For SrSe (rock salt), the question is which share of Se replaced by Te gives a bulk modulus of 36.5 GPa, with a tolerance of 0.3 GPa. The runs use PBEsol in VASP. Calculations are available only at 0, 25, 50, 75 and 100 %.

A first run at 50 % yields 39.6 GPa.

This is above the target. One run does not show which way to go, so a second run is made at 75 %. It gives 37.5 GPa.

The value came closer but not close enough, so the search continues further, at 100 %. It gives 35.8 GPa.

Since 75 % and 100 % are neighbouring settings whose results bracket the target of 36.5 GPa, and neither is within the tolerance, no setting fits. The best available is 100 %, giving 35.8 GPa. Joining the two results by a straight line suggests about 90 %.

The table below lists all of these runs in the order in which they were made.

| share replaced (%) | bulk modulus (GPa) |
|---|---|
| 50 | 39.6 |
| 75 | 37.5 |
| 100 | 35.8 |